At which strain along [0001] under uniaxial stress does the density of Nb3AlPtMo3 (R3) come to 9.899 g/cm³, within 0.006 g/cm³? This is determined here with PBE calculations carried out in VASP. For this question, the available settings are -2, -1, 0, +1 and +2 %. Runs at any setting in between cannot be made.

The first calculation, at 0 %, gives 9.955 g/cm³. So far the value is too high. Since stretching a crystal usually lowers its density, the next setting should lie on the side that corrects this, and +1 % was chosen. It gave 9.926 g/cm³. A straight line through the last two results reaches the target at about +1.9 %. The nearest available setting is +2 %, which gives 9.899 g/cm³. This is within the tolerance, and the search ends here after three runs.